This search looks for a crystal with a mean nearest-neighbour distance of 2.256 Å, within 0.006 Å, among 13 crystals of space group Pmm2 that contain nitrogen. Each candidate in turn gets a PBEsol calculation in the unnamed code. For all candidates, the mean atomic mass is available beforehand, as listed below.

```
candidate,mean atomic mass (u)
TaWCN,97.70
TaMoN2,76.23
Al3InN4,31.47
GaInAsN,68.37
NbVN2,42.97
Ga4SbAs2N,70.56
TiNbCN,41.70
WMoN2,76.95
WMoSiN,80.47
VMoN2,43.73
Al2In2P3N,48.82
NbMoN2,54.22
AlGaSbN,58.12
```

Earlier results for crystals of space group Pmm2 that contain nitrogen show that those with a higher mean atomic mass mostly have a larger mean nearest-neighbour distance. This guides the choice of the next candidate.

The search begins with AlGaSbN. Its mean nearest-neighbour distance comes out at 2.133 Å. Too low, so we turn to WMoSiN, whose mean atomic mass of 80.47 u is higher. It gives 2.255 Å. This meets the target of 2.256 Å, and the search stops after two runs.